Question: which of 10 crystals of space group Imm2 has an effective hole mass of 0.10 mₑ, within 0.01 mₑ? The effective hole mass is calculated with LDA in CP2K 2026.2, one candidate at a time.

From earlier calculations, the candidates have the following band gaps:

```json
[
  {"candidate": "Al2GaIn2As5", "band gap (eV)": 0.5},
  {"candidate": "Al2GaIn2Sb5", "band gap (eV)": 0.4},
  {"candidate": "SiGe5", "band gap (eV)": 0.5},
  {"candidate": "AlGa6Sb7", "band gap (eV)": 0.3},
  {"candidate": "Zn3Se2S", "band gap (eV)": 1.4},
  {"candidate": "Si5Sn", "band gap (eV)": 0.3},
  {"candidate": "B3Sb2As", "band gap (eV)": 0.7},
  {"candidate": "Al2GaIn2P5", "band gap (eV)": 1.4},
  {"candidate": "AlGa2N3", "band gap (eV)": 2.6},
  {"candidate": "AlGa2P3", "band gap (eV)": 1.5}
]
```

The choice uses a trend from earlier results for crystals of space group Imm2: where the band gap is larger, the effective hole mass is mostly larger. The first candidate is Al2GaIn2P5. Its effective hole mass comes out as 0.37 mₑ. Since the value is too high, the next candidate has a smaller band gap: AlGa6Sb7, with 0.3 eV. Result: 0.05 mₑ. Too low, so next a crystal with a larger band gap: Al2GaIn2As5, at 0.5 eV. It gives 0.10 mₑ. This matches the target of 0.10 mₑ, so this crystal is the one sought. The search ends after three runs.